The question was which of 12 crystals that contain nitrogen would reach a band gap of 4.47 eV, to within 0.09 eV. To answer it, the band gap was calculated for one candidate after another with LDA, using VASP. For the geometry, structures that had previously been relaxed with PBEsol were used. The following table lists the candidates with their mean atomic mass, which did not need to be calculated.

| candidate | structure | mean atomic mass (u) |
|---|---|---|
| Ti2N2O | Cmc2_1 | 27.9 |
| Al3InN4 | Cm | 31.5 |
| ZrHfCN | P4/mmm | 73.9 |
| Si3N4 | P31c | 20.0 |
| Sc2AlN3 | C2/c | 26.5 |
| YSc2In2N5 | P-1 | 47.8 |
| ScInN2 | R-3m | 46.9 |
| NbCrN2 | R-3m | 43.2 |
| Sc3Si6N11 | P4bm | 22.9 |
| Sn3N4 | P31c | 58.9 |
| Zr2N | rutile | 65.5 |
| AlGa2In3As3N3 | P3m1 | 64.8 |

Earlier results for crystals that contain nitrogen showed that those with a higher mean atomic mass mostly had a smaller band gap, and this was used to guide the choice of candidates.

The first candidate was Sn3N4, with a calculated band gap of 0.30 eV. The value was too low. The next candidate therefore had a lower mean atomic mass: Si3N4, with 20.0 u, which gave 4.53 eV. The result was within the tolerance, so this crystal was the one looked for.